The question here is which biaxial strain in its plane gives ZrVSe4 (single layer) a film height of 3.222 Å, within 0.006 Å. I calculated it with revPBE in SIESTA 5.4.2. Runs are possible at 0, +1.2, +2.4 and +3.6 % and at no other settings.

Starting at 0 %, I get 3.261 Å. The next run uses +1.2 % and gives 3.220 Å. I chose it because the first run, made at the extreme setting, gave a result that was too high, so only settings on one side were left. That is within the tolerance, so the search ends here. If I interpolate between runs, the setting for exactly 3.222 Å is about +1.14 %.